Below, the biaxial strain in the (100) plane is varied for ScAlO3 (Cm) until its mean nearest-neighbour distance lies within 0.0006 Å of 1.8414 Å. The calculations were done in LAMMPS with rigid-ion Morse. Results can be looked up for the settings -2, -1, 0, +1 and +2 %, but not for any intermediate setting.

A first calculation at 0 % yields 1.8426 Å. At this point the result is too high. It is known that stretching a crystal usually moves its atoms apart. The search therefore continues with −2 %, and the value becomes 1.8374 Å.

The runs at −2 % and 0 % fall on either side of the target. A run at −1 %, in between, gives 1.8398 Å. The search ends without a match. Between −1 % and 0 % the result crosses 1.8414 Å, yet both miss the tolerance. 0 % comes closest, giving 1.8426 Å. By linear interpolation, the target would be reached near −0.4 %.

Here are all the runs from this section, in the order they were made.

```json
[
  {"strain (%)": 0, "mean nearest-neighbour distance (Å)": 1.8426},
  {"strain (%)": -2, "mean nearest-neighbour distance (Å)": 1.8374},
  {"strain (%)": -1, "mean nearest-neighbour distance (Å)": 1.8398}
]
```